Screening crystals with the rock-salt structure for a target elastic constant C11

Which of 14 crystals with the rock-salt structure reaches an elastic constant C11 of 322 GPa, within 10 GPa? Candidates are calculated one after another with CHGNet 0.3.0 in the chgnet package. Earlier calculations provide the following mean nearest-neighbour distances for the candidates.

| candidate | mean nearest-neighbour distance (Å) |
|---|---|
| TiC | 2.17 |
| YBi | 3.17 |
| ZrN | 2.31 |
| MgSe | 2.75 |
| NaH | 2.41 |
| CdO | 2.39 |
| GeTe | 3.01 |
| LaAs | 3.07 |
| LaS | 2.94 |
| HfN | 2.27 |
| MgO | 2.13 |
| ZnO | 2.17 |
| NbN | 2.23 |
| LaSb | 3.26 |

The choice is guided by earlier results for crystals with the rock-salt structure: where the mean nearest-neighbour distance is larger, the elastic constant C11 is mostly lower. Candidate one, ZrN, yields 290 GPa. To raise the value, TiC (mean nearest-neighbour distance 2.17 Å, so smaller) is tried: 443 GPa. A straight-line estimate gives a mean nearest-neighbour distance of about 2.28 Å. Of the remaining candidates, HfN at 2.27 Å is nearest. Result: 325 GPa. This is close enough to 322 GPa. The crystal sought has been found after three runs.